# Selection from crystals that contain sodium by band gap

It was to be found which of 10 crystals that contain sodium reaches a band gap of 1.02 eV, within 0.06 eV. For this, the candidates were calculated one at a time with PBE, using GPAW 26.7.0. Earlier calculations have already provided the formation energy of every candidate. These values are listed here:

| candidate | formation energy (eV/atom) |
|---|---|
| Na2Re2AsP (P4mm) | −0.1332 |
| NaCoO2 (R-3m) | −1.2922 |
| CsNaCd8Sb6 (Pmmm) | −0.1409 |
| Na5I2Cl3 (C2/m) | −1.6347 |
| Na2CoSiO4 (C2/m) | −1.7136 |
| NaPdSi2 (Cmcm) | −0.2182 |
| KNa3O2 (Pn-3m) | −1.0774 |
| K2Na5AgSe4 (Cm) | −0.9375 |
| Na2Al2SiPb (P4mm) | −0.0500 |
| Na3Au3Sb2 (R-3m) | −0.3780 |

For crystals that contain sodium, a higher formation energy has been found in earlier results to go mostly with a smaller band gap. The choice was guided by this.

The first calculation was done for Na2Re2AsP and gave a band gap of 0.00 eV.

To bring the result up, KNa3O2 was taken next, as its formation energy of −1.0774 eV/atom is lower. It gave 1.51 eV.

From a straight line through the last two results, a formation energy of about −0.7710 eV/atom would be needed. K2Na5AgSe4, with −0.9375 eV/atom, is the closest of those left and gave 1.01 eV.

The target of 1.02 eV is met within the tolerance, so this crystal is the one that was sought.